Goal: a lattice parameter a of 3.13 Å for CuScO2 (R-3m), within 0.01 Å, set by pressure. All runs are rigid-ion Morse calculations in LAMMPS. Calculations can be set up at 0, 2.5, 5 and 7.5 GPa and at no other settings.

A first calculation at 0 GPa yields 3.17 Å. Pressure usually shortens the lattice parameters. As the value is too high, 2.5 GPa is the next setting to try. It gives 3.15 Å. A straight-line estimate gives about 5.0 GPa. The nearest setting, 5 GPa, yields 3.13 Å. This is close enough to 3.13 Å. The search is complete.

Below, the runs appear in the order in which they were made, with their results.

```
pressure (GPa)  a (Å)
0                3.17
2.5              3.15
5                3.13
```